The question addressed here is which of 9 crystals that contain tin reaches a density of 9.66 g/cm³, with a tolerance of 0.20 g/cm³. It is answered by calculating the density with vdW-DF-cx in SIESTA, candidate by candidate.

The following table lists the candidates together with their mean atomic mass, which is already known.

\begin{tabular}{lrr}
\hline
candidate & structure & mean atomic mass (u) \\
\hline
GeSn & Pm & 96 \\
HfSnO4 & R-3m & 60 \\
ZnSn2Te3 & P-3m1 & 114 \\
Mg4SiSnO8 & F-43m & 27 \\
GeSn4C & P3m1 & 93 \\
CaLi4ZnSn2 & R-3m & 46 \\
Zr10AlIn6Sn & P-31m & 97 \\
Ni3Ag3Sn2 & P4mm & 92 \\
SiSnC2 & P-4m2 & 43 \\
\hline
\end{tabular}

In earlier results for crystals that contain tin, those with a higher mean atomic mass have, for the most part, a higher density. The selection of candidates takes this into account.

Calculated first, HfSnO4 gives a density of 8.99 g/cm³.

Too low. The search turns to Ni3Ag3Sn2, whose mean atomic mass of 92 u is higher, and finds 9.75 g/cm³.

With this result inside the tolerance, the crystal sought has been found after two runs.